Which strain along [001] under uniaxial stress brings Al3InN4 (I4/mmm) to the wanted minimum direct gap?

We calculate the minimum direct gap of Al3InN4 (I4/mmm) with HSE06@PBE in GPAW at several values of the strain along [001] under uniaxial stress, and stop when it reaches 4.736 eV within 0.010 eV. These calculations start from structures that we relax beforehand with PBEsol. We restrict the search to -1.2, 0, +1.2 and +2.4 %, since the setup allows runs at these settings only.

At 0 %, the first calculation yields 4.586 eV. Too low so far. To learn which way to go, we add a run at +1.2 %, which gives 4.663 eV. A straight line through the last two runs reaches the target at about +2.3 %. The nearest available setting is +2.4 %, and it gives 4.734 eV. This is within the tolerance, so the search ends.